Calculations with PET-OMat-S in UPET 0.3.1 were run on one candidate at a time to find which of 9 crystals of space group P3m1 had an elastic constant C12 of 149.0 GPa, within 5.0 GPa. Values of volume per atom for each candidate, taken from earlier calculations, were as follows.

| candidate | volume per atom (Å³) |
|---|---|
| Zn2BeSeS2 | 19.36 |
| MgZnPbSe3 | 29.60 |
| ZnHg2Te2S | 31.19 |
| MnCrSeS | 16.64 |
| In4B4As3PN4 | 14.97 |
| TaNbW | 18.04 |
| Mg2Cd4Te3S3 | 30.02 |
| Hf5NbCN5 | 11.71 |
| LaZnAuSb2 | 28.49 |

For crystals of space group P3m1, earlier results indicated that elastic constant C12 mostly fell as volume per atom rose, with a larger volume per atom giving a lower elastic constant C12. Candidates were chosen accordingly.

For the first candidate, Mg2Cd4Te3S3, the calculated elastic constant C12 was 34.4 GPa.

The result was below the target, so the next candidate had a smaller volume per atom. This was In4B4As3PN4 (14.97 Å³), which gave 62.4 GPa.

The value was too low. The search moved to a smaller volume per atom with Hf5NbCN5 (11.71 Å³), which gave 151.1 GPa.

This crystal was within the tolerance of the target, and the search ended after three runs.